Screening crystals that contain lithium for a target effective hole mass

I have 13 crystals that contain lithium to choose from, and I want one with an effective hole mass of 2.30 mₑ within 0.10 mₑ. I compute the effective hole mass for one candidate at a time, with PBEsol in Quantum ESPRESSO.

I start from earlier calculations, which give the minimum direct gap for every candidate:

```
candidate                   minimum direct gap (eV)
CaLiP (P-62m)                                 1.280
Li5AsO (F-43m)                                0.469
Li2TaNbO6 (Amm2)                              3.457
Li6PIO5 (F-43m)                               5.306
LiBC (P6_3/mmc)                               1.353
Li2CN2 (I4/mmm)                               3.645
LiBeP (P4/nmm)                                1.523
Li3As (P6/mmm)                                1.135
LiPbBr3 (cubic perovskite)                    1.389
LiIn2AgS4 (I-4)                               1.219
LiTaO3 (R-3c)                                 3.358
Li7AgO4 (P2/m)                                2.531
LiYSe2 (R-3m)                                 2.565
```

Among crystals that contain lithium, earlier results show that a larger minimum direct gap mostly goes with a larger effective hole mass. I let this guide which candidate to try.

Starting with Li2TaNbO6, I get 3.18 mₑ for the effective hole mass. Above target, so the next candidate is Li7AgO4, with a smaller minimum direct gap of 2.531 eV. It gives 2.36 mₑ. This is the crystal I was looking for, so the search ends after two runs.